We sought the crystal among 14 crystals of space group R-3m that contain boron whose Grüneisen parameter is 1.855, within 0.020. The Grüneisen parameter was calculated for one candidate at a time with PBEsol in VASP.

The bulk modulus of each candidate is known from earlier calculations and is listed below.

| candidate | bulk modulus (GPa) |
|---|---|
| MgHf2B6 | 225.65 |
| LuY2B6 | 177.22 |
| Hf2TiB6 | 263.84 |
| NbMo2B6 | 307.91 |
| ZrTi2B6 | 256.67 |
| Hf2VB6 | 269.10 |
| Ta2AlB6 | 271.09 |
| Ti2MoB6 | 287.98 |
| NbV2B6 | 296.77 |
| TiTa2B6 | 303.64 |
| TiMo2B6 | 295.28 |
| Y2MgB6 | 163.48 |
| Ti2AlB6 | 241.72 |
| Zr2VB6 | 257.56 |

Among crystals of space group R-3m that contain boron, a higher bulk modulus mostly goes with a larger Grüneisen parameter, according to earlier results. We use this to guide the search.

We started with TiMo2B6, which gave 1.565. To raise the result, the next candidate needed a higher bulk modulus. NbMo2B6, with 307.91 GPa, gave 1.856. It is therefore the crystal that was looked for. The search required two runs.